Finding the biaxial strain in the (100) plane that gives ZrGeO4 (Pmn2_1) a chosen volume per atom

Which biaxial strain in the (100) plane gives ZrGeO4 (Pmn2_1) a volume per atom of 11.387 Å³, within 0.050 Å³? We answer this with PET-OMAD-S calculations in UPET 0.3.1. Here the calculation accepts only a few settings, namely -1.5, 0, +1.5 and +3 %.

The first run, at 0 %, gives 11.050 Å³. The value so far is too low. Since stretching a crystal usually gives it more volume, we move to +1.5 %, which gives 11.265 Å³.

If we draw a straight line through the last two results, it hits the target near +2.4 %. At +3 %, the nearest setting, we obtain 11.497 Å³. We find no setting within the tolerance. The results for +1.5 % and +3 % enclose the target, 11.387 Å³, and +3 % lies closest at 11.497 Å³. Drawing a straight line between the two, we estimate the target at about +2.3 %.